# Finding the pressure that gives V (bcc) a chosen product of resistivity and mean free path

The question here is at which pressure the product of resistivity and mean free path of V (bcc) reaches 3.40 ×10⁻¹⁶ Ω m², within 0.01 ×10⁻¹⁶ Ω m². We answer it with r2SCAN calculations in the unnamed code. Keep in mind that runs are possible only at 0, 4, 8, 12 and 16 GPa, and at no other setting.

The first run is at 0 GPa, and it gives 3.54 ×10⁻¹⁶ Ω m².
Since the first run sat at one end of the range and its value was already too high, there is only one direction left to go. So we move to 4 GPa, which gives 3.47 ×10⁻¹⁶ Ω m².
Putting a straight line through the last two results puts the target at roughly 8.0 GPa. The closest setting is 8 GPa, and there we get 3.40 ×10⁻¹⁶ Ω m².
That is within the tolerance of the target, so the search ends here.